A hunt through point defects in crystals that contain arsenic for a given change in volume per atom

We have 15 point defects in crystals that contain arsenic and want one with a change in volume per atom of 7.86 %, give or take 0.20 %. Each candidate gets its own r2SCAN calculation in VASP.

The table below shows the distance to the site's neighbours of every candidate, taken from earlier calculations.

| candidate | crystal structure | defect | mean distance to neighbours (Å) |
|---|---|---|---|
| In4SbAs2N | Pmm2 | 25% C | 2.202 |
| NiAsSe | P2_13 | Ge-doped, cell of 24 atoms | 2.439 |
| CdAs2 | I4_122 | 25% Se | 2.699 |
| Al3AsPN | P3m1 | Se-doped, cell of 48 atoms | 2.498 |
| Al7GaAs8 | P-4m2 | Pb-doped, cell of 32 atoms | 2.761 |
| Nb4AsP3 | C2 | 8.33% O | 2.488 |
| AlGa2SbAs2 | P3m1 | Se-doped, cell of 24 atoms | 2.598 |
| In4Sb3As | P-43m | 6.25% Sn | 2.818 |
| BeSnAs2 | I-42d | Ge-doped, cell of 32 atoms | 2.478 |
| GaAlAs2 | R3m | Cd-doped, cell of 28 atoms | 2.598 |
| Nb4As3P | C2 | Se-doped, cell of 32 atoms | 2.605 |
| In2AsP | Cm | S-doped, cell of 24 atoms | 2.666 |
| Ga3SbAs2 | P3m1 | 16.7% Pb | 2.860 |
| Ga3In2As5 | R3m | Zn-doped, cell of 30 atoms | 2.430 |
| In3AsP2 | Pmm2 | Sn-doped, cell of 24 atoms | 2.761 |

For point defects in crystals that contain arsenic, earlier results link the two properties: where the distance to the site's neighbours is larger, the change in volume per atom is mostly larger too. That pattern steers the search. First up is In4SbAs2N with 25% C, yielding -6.63 %. The result falls short. The next candidate, Ga3SbAs2 with 16.7% Pb, has a larger distance to the site's neighbours of 2.860 Å and yields 7.96 %. The result meets the target of 7.86 %, so this crystal is the answer.